For V3GeSe8 (single layer), the mean nearest-neighbour distance depends on the biaxial strain in its plane. Using PBE in VASP, we search for the biaxial strain in its plane that gives 2.506 Å, within 0.002 Å. Consider only 0, +1.2, +2.4 and +4.8 %, since runs at any other setting are not possible here.

The run at +4.8 % returns 2.539 Å.

The value so far is too high. Since stretching a crystal usually moves its atoms apart, the next setting is +1.2 %. It gives 2.515 Å.

From the last two runs, a linear estimate gives -0.2 %. The run at the nearest setting, 0 %, yields 2.507 Å.

Since this agrees with the target 2.506 Å within the tolerance, the search stops here.